### Finding the biaxial strain in the (100) plane at which SrRuO3 (I4/mcm) reaches a set mean nearest-neighbour distance

Target: a mean nearest-neighbour distance of 2.093 Å for SrRuO3 (I4/mcm), with a tolerance of 0.001 Å. The setting to vary is the biaxial strain in the (100) plane, and the calculations use r2SCAN in VASP. The settings available for the runs are -1.2, 0, +1.2 and +2.4 %, and no others.

The first run, at 0 %, gives 2.102 Å.
Our value is too high, and stretching a crystal usually moves its atoms apart. The search therefore moves to −1.2 %, where we get 2.092 Å.
The value lies within the tolerance of the target, so no further runs are needed.
Interpolation between the runs puts the exact value of 2.093 Å at roughly −1.08 %.